The task is to tune the biaxial strain in the (001) plane for BaZr2SnO6 (Pmm2) until its mean nearest-neighbour distance is 2.152 Å, give or take 0.001 Å. Each run is an r2SCAN calculation in the unnamed plane-wave code. Only -1, -0.5, 0, +0.5 and +1 % can be used as settings.

At 0 %, the first run gives 2.154 Å.

We try -0.5 % next, because the value is too high and stretching a crystal usually moves its atoms apart. The run gives 2.148 Å. No setting meets the target. -0.5 % and 0 % are neighbours, and 2.152 Å lies between their results. Neither result is within the tolerance. The closest is 0 %, with 2.154 Å. A straight line between the two results reaches 2.152 Å at about -0.17 %.